At what biaxial strain in the (0001) plane does the electronic permittivity of GaN (wurtzite) reach 5.993, to within 0.020? We answer this with PBE calculations in VASP. Calculations are available only at 0, +1, +2 and +3 %, so the answer has to be one of these settings.

The first run, at +1 %, gives 6.107. We are above the target, but one result is not enough to fix the direction. A run at +2 % gives 6.233. Drawing a straight line through the last two results, we expect the target near +0.1 %. We therefore run at 0 %, the closest available setting, and obtain 6.002. The result is therefore acceptable and no further runs are needed.